The aim is to find the strain along [0001] under uniaxial stress at which LuSc3Al2Ga2O12 (R3) has a minimum direct gap of 4.489 eV, within 0.005 eV. The runs were made with revTPSS in VASP. Structural relaxation had been done earlier, with PBE. Runs are possible at -1.2, 0, +1.2 and +2.4 %, and not at any setting in between.

Starting at 0 %, the calculation gives 4.477 eV. This lies below the target. To see which way the value moves, a second run is made at -1.2 %, which gives 4.489 eV. This is close enough to the target to fall within the tolerance, and the search finishes with two runs.